Which of 12 films that contain titanium has a work function of 3.66 eV, within 0.06 eV? To answer this, candidates are calculated one after another using PBEsol in VASP. The candidates and their mean nearest-neighbour distance, as obtained in earlier calculations, are tabulated below.

| candidate | crystal structure | film | mean nearest-neighbour distance (Å) |
|---|---|---|---|
| HfTiN(010) | Cmmm | 7.5 Å | 2.1058 |
| Ti4CN3(110) | P4/mmm | 4.2 Å | 2.0438 |
| Ti3AlGaIn(100) | – | 8 Å, In at the surface | 2.7468 |
| TiMo(010) | Cmmm | 6.9 Å | 2.6408 |
| Ti2GaSeS2(100) | C2 | 14.1 Å | 2.4432 |
| TiW2(0001) | CdI2 type | 8.2 Å | 2.5714 |
| HfTiSiC(100) | Pmn2_1 | 6.1 Å | 2.0116 |
| TiC(10-10) | P6_3/mmc | 6.2 Å | 2.0195 |
| TiMo3N2(010) | Imm2 | 4.2 Å | 2.0733 |
| HfTiN2(11-20) | P-6m2 | 7.6 Å | 2.0633 |
| Ti2TaMo3(010) | Cmmm | 6.9 Å | 2.6736 |
| TiNbO4(100) | Imm2 | 7.8 Å | 1.8439 |

Earlier results for films that contain titanium show that those with a larger mean nearest-neighbour distance mostly have a larger work function, and this guides the choice of candidates.

1. The first candidate is TiNbO4(100), whose work function comes out at 3.42 eV.
2. Since the result is below the target, HfTiSiC(100) is chosen next for its larger mean nearest-neighbour distance of 2.0116 Å. Its result is 3.20 eV.
3. HfTiSiC(100) does not follow the expected trend: its result is further from the target. The mean nearest-neighbour distance alone is therefore not a reliable guide, and the search carries on. With the value below the target, a candidate with a larger mean nearest-neighbour distance is needed, and HfTiN(010) (2.1058 Å) gives 3.62 eV.

With this the search is complete after three runs: this is the crystal required.